# Locating a crystal with a specified Debye temperature among crystals of space group Cmmm

Which of the 12 crystals of space group Cmmm has a Debye temperature of 555.1 K, to within 10.0 K? The Debye temperature is calculated for one candidate at a time with PET-OMat-S in UPET 0.3.1.

For reference, the table below lists the volume per atom of every candidate, taken from earlier calculations.

| candidate | volume per atom (Å³) |
|---|---|
| Ti8CN3 | 12.61 |
| TaNbMo2 | 16.92 |
| YInN2 | 13.92 |
| NaCoF4 | 13.15 |
| AlCo2Mo | 12.54 |
| BaNi3O4 | 14.96 |
| YRh2ReSi2 | 16.45 |
| Ta3NbC4 | 11.28 |
| NbW | 17.08 |
| VIr3O8 | 10.85 |
| Fe4Co3Pt | 12.16 |
| Hf2TiVN4 | 10.65 |

The choice of candidate is guided by earlier results for crystals of space group Cmmm: in these, the volume per atom and Debye temperature mostly move in opposite directions, so a larger volume per atom points to a lower Debye temperature. The search starts with NaCoF4. Its Debye temperature comes out at 382.1 K. As the value falls short of the target, a crystal with a smaller volume per atom is chosen next. This is VIr3O8, at 10.85 Å³, and the result is 477.8 K. The result lies below the target. We therefore move to a smaller volume per atom and try Hf2TiVN4 (10.65 Å³), which gives 549.7 K. The value is close enough to 555.1 K, so this is the crystal required.